Question: which of these 14 films with (101) faces reaches an ionisation energy of 7.75 eV, within 0.09 eV? I answer it by calculating candidates one by one with PBEsol in GPAW. Here is the band gap of each candidate as known from earlier calculations.

| candidate | crystal structure | film | band gap (eV) |
|---|---|---|---|
| BiSbTeO2(101) | – | 8 Å, Sb at the surface | 0.95 |
| Bi2SeO2(101) | I4/mmm | 3.7 Å | 1.68 |
| SnF2(101) | P4_12_12 | 8.6 Å | 3.40 |
| LiCuS(101) | P4_2/mmc | 6.4 Å | 0.89 |
| SrCaF4(101) | P4/mmm | 6.5 Å | 6.38 |
| Zr4HfO10(101) | I4/m | 8.5 Å | 3.88 |
| KInTe2(101) | I4/mcm | 11.1 Å | 1.21 |
| BaZn2P2(101) | I4/mmm | 3.8 Å | 0.68 |
| NaInTe2(101) | I4/mcm | 5.4 Å | 1.22 |
| TeO2(101) | P4_32_12 | 8.1 Å | 2.28 |
| RbIn3Au2Te6(101) | – | 8 Å, Au at the surface | 1.18 |
| ZnGa2TeS3(101) | – | 9 Å, Te at the surface | 1.47 |
| InTlSe2(101) | I4/mcm | 7.8 Å | 1.29 |
| NaGaTe2(101) | I4/mcm | 7.8 Å | 1.12 |

Among films with (101) faces, a larger band gap has mostly gone with a higher ionisation energy in earlier results, and this guides my choice. I begin with KInTe2(101) and get an ionisation energy of 4.76 eV. The value is too low, so the next candidate is Zr4HfO10(101), with a larger band gap of 3.88 eV. It yields 6.37 eV. The straight line through the last two results crosses the target at a band gap of about 6.17 eV. I therefore calculate SrCaF4(101) (6.38 eV), which gives 7.71 eV. That matches the target of 7.75 eV within the tolerance, so I stop here.